Matching a required band gap within crystals of four elements

This entry records a search among 16 crystals of four elements for one with a band gap of 5.72 eV, within 0.20 eV. Candidates are calculated one after another with HSE06, using VASP. These calculations start from structures that had already been relaxed with r2SCAN. Known values of mean atomic mass for the candidates are as follows.

| candidate | structure | mean atomic mass (u) |
|---|---|---|
| Ba2BiSbO6 | C2/m | 70 |
| Sr3Zr3In2C2 | P-4m2 | 79 |
| Zn3CdSe2S2 | R3m | 66 |
| MgCd3Te2Se2 | P3m1 | 97 |
| BaCaTi2O6 | P4/mmm | 37 |
| Lu2SiGeO7 | Cm | 51 |
| Sn2Pb3Se4S | Cm | 121 |
| LaYAl2O6 | Imm2 | 38 |
| Cs2ZrZn3F12 | R-3m | 43 |
| Ba2ZrTiS6 | Fm-3m | 61 |
| HfSi3Ge2N8 | Cc | 37 |
| MgZn3Te2Se2 | P3m1 | 79 |
| Co3CuPd4O8 | R-3m | 50 |
| BaTi2PbO6 | Amm2 | 54 |
| Sr2ZrSnO6 | I4/m | 48 |
| Sc2AlRuO6 | R-3 | 31 |

Among crystals of four elements, a higher mean atomic mass has mostly gone with a smaller band gap in earlier results. The search uses this to pick the next candidate.

1. First, MgCd3Te2Se2 is calculated: 1.36 eV.
2. The value is below the target. The next candidate has a lower mean atomic mass: Sr2ZrSnO6, at 48 u, which gives 5.84 eV.

With this result the crystal sought has been found, and the search ends.